Finding a crystal with a wanted formation energy among crystals of space group Cmmm

Using GPAW with PBEsol, the formation energy is calculated for one candidate at a time, to find which of 15 crystals of space group Cmmm has a value of -1.96 eV/atom, within 0.08 eV/atom.

From previous calculations, the mean nearest-neighbour distance is known for all of the candidates. These values are collected in the table.

```
candidate,mean nearest-neighbour distance (Å)
Cu3Ag,2.622
Sr3Zr2HfO9,2.230
Al3Ni2Pt,2.504
Li6IBrCl4,2.513
GaIn3,3.126
TiNbAl6,2.696
Co3RuSi8,2.311
ZnCd3Te4,2.828
SnPb3S4,2.909
NbTeO,2.291
TiAl2,2.713
ZnCoF4,2.011
InSbTe4,2.910
TaRuO4,1.997
Al3Fe5,2.429
```

The choice of candidates was guided by a trend seen in earlier results for crystals of space group Cmmm: those with a larger mean nearest-neighbour distance mostly have a higher formation energy.

The search starts with Al3Fe5, which gives -0.26 eV/atom.

The value is too high. The next choice is therefore TaRuO4, which has a smaller mean nearest-neighbour distance of 1.997 Å, and its result is -1.94 eV/atom.

With this value inside the tolerance, this crystal is the one that was looked for.